Selecting from films with (11-20) faces by surface energy

Here the question is which of 11 films with (11-20) faces reaches a surface energy of 0.664 J/m², within 0.060 J/m². The candidates are calculated with SevenNet-l3i5 in SevenNet, one at a time.

The table below lists the mean nearest-neighbour distance of each candidate, taken from earlier calculations.

\begin{tabular}{lrrr}
\hline
candidate & crystal structure & film & mean nearest-neighbour distance (Å) \\
\hline
GeSnTeSe(11-20) & R3m & 4.2 Å & 2.6936 \\
SnPbSe2(11-20) & R-3m & 17.3 Å & 2.8712 \\
KNaF2(11-20) & R-3m & 7.0 Å & 2.3333 \\
In3As2P(11-20) & P3m1 & 6.4 Å & 2.6258 \\
NaSnS2(11-20) & R-3m & 5.8 Å & 2.6646 \\
CoNiAs2(11-20) & P-3m1 & 3.6 Å & 2.3294 \\
AlCuO2(11-20) & P6\_3/mmc & 5.7 Å & 1.8225 \\
FeCoSi4(11-20) & R-3m & 7.6 Å & 2.2689 \\
GaIn2As3(11-20) & P3m1 & 6.3 Å & 2.5702 \\
Mg2Sn2As3(11-20) & R3m & 10.1 Å & 2.6569 \\
TiCrC2(11-20) & R-3m & 4.4 Å & 2.0145 \\
\hline
\end{tabular}

Among films with (11-20) faces, earlier results show a general pattern: where the mean nearest-neighbour distance is larger, the surface energy is mostly lower. This helps guide the search.

1. We begin with In3As2P(11-20). Its surface energy comes out as 0.483 J/m².
2. Below the target: a smaller mean nearest-neighbour distance is needed, and GaIn2As3(11-20), at 2.5702 Å, gives 0.450 J/m².
3. The result for GaIn2As3(11-20) moved away from the target, against the rule of thumb. So the mean nearest-neighbour distance is not all that counts. The search continues. As the value falls short of the target, a crystal with a smaller mean nearest-neighbour distance is chosen next. This is CoNiAs2(11-20), at 2.3294 Å, and the result is 0.672 J/m².

This crystal therefore meets the target, and the search stops after three runs.